The target is a maximum gap near the Fermi level of 0.835 eV, with a tolerance of 0.040 eV. There are 12 point defects in crystals that contain zinc to choose from. We calculate them one at a time, with r2SCAN in GPAW. Before we start, let us look at what is known. Earlier calculations provide the distance to the site's neighbours of each candidate. The table lists them.

| candidate | crystal structure | defect | mean distance to neighbours (Å) |
|---|---|---|---|
| ZnCd3O4 | P-43m | Al-doped, cell of 32 atoms | 1.7954 |
| CdZnS2 | P3m1 | 25% I | 2.9340 |
| Zn2GaCuS4 | I-42m | 6.25% Br | 2.6220 |
| ZnCdTe2 | P3m1 | 25% As | 2.5406 |
| ZnBeSi2As4 | I-4 | Hg-doped, cell of 32 atoms | 2.5663 |
| MgZnCd2O4 | Pm | In-doped, cell of 32 atoms | 2.0783 |
| Zn5CdS6 | P3m1 | As-doped, cell of 36 atoms | 2.4363 |
| ZnCdO2 | P3m1 | 25% Mg | 2.0105 |
| ZnGeP2 | I-42d | 10% Au | 2.4045 |
| Zn2TeSe | P3m1 | 5.56% Al | 2.5592 |
| Zn3Se2S | P3m1 | Cl-doped, cell of 24 atoms | 2.5816 |
| ZnO | zinc blende | 12.5% N | 1.9266 |

For point defects in crystals that contain zinc, a larger distance to the site's neighbours mostly goes with a larger maximum gap near the Fermi level. Earlier results show this. It helps us pick the next candidate.

1. Let us begin with Cl-doped Zn3Se2S. Its maximum gap near the Fermi level is 1.760 eV.
2. The target is lower than this. We move to a crystal with a smaller distance to the site's neighbours. That is ZnO with 12.5% N, at 1.9266 Å. The result is 0.969 eV.
3. By a straight line through the last two points, the target lies near 1.8156 Å in distance to the site's neighbours. Al-doped ZnCd3O4 (1.7954 Å) is nearest and gives 0.249 eV.

After three runs, the search has not found the crystal it was looking for. The search rule and the results so far both point to a distance to the site's neighbours between 1.7954 Å and 1.9266 Å. We checked the remaining candidates against this range. None of them falls inside it. For comparison, the closest result was 0.969 eV, for ZnO with 12.5% N.